The aim of this search is to identify, among 9 crystals that contain zirconium, one whose bulk modulus equals 222 GPa to within 5 GPa. Each candidate was calculated individually with UPET at the PET-MAD-S 1.6 level.

Each candidate's volume per atom is already known from earlier calculations, and the values are tabulated as follows.

```
candidate     structure  volume per atom (Å³)
Zr3InN4           Pm-3m                12.331
ZrMo2N3        P6_3/mmc                10.608
Zr2SiAs          Pmn2_1                18.517
Zr2SN2         P6_3/mmc                14.596
Zr2Hf2NbC3N2       Imm2                12.132
ZrTa3Nb2Sn2        Pmm2                19.160
Zr2TiNbN4          Cmmm                11.223
ZrTa2Mo3C6         P2/m                10.983
ZrHfRe4          P6_3mc                17.242
```

Earlier results for crystals that contain zirconium show that those with a larger volume per atom mostly have a lower bulk modulus, and this trend was used to guide the choice of candidates.

For Zr2SN2, taken first, the result is 159 GPa. This is too low, so a crystal with a smaller volume per atom was chosen next: ZrMo2N3, with a volume per atom of 10.608 Å³. It gives 257 GPa. Joining the last two points by a straight line suggests a volume per atom of roughly 12.032 Å³. We therefore calculated Zr2Hf2NbC3N2 (12.132 Å³), the closest of those left, obtaining 229 GPa. A straight line through the last two results puts the target at a volume per atom of about 12.513 Å³. Of the remaining candidates, Zr3InN4 comes closest (12.331 Å³), and it gives 210 GPa. After four runs, the search was stopped without a match. On the basis of the results obtained and the rule used to guide the search, the crystal sought should have a volume per atom between 12.132 Å³ and 12.331 Å³, but none of the untried candidates falls within this range. The closest value found was that of Zr2Hf2NbC3N2, at 229 GPa.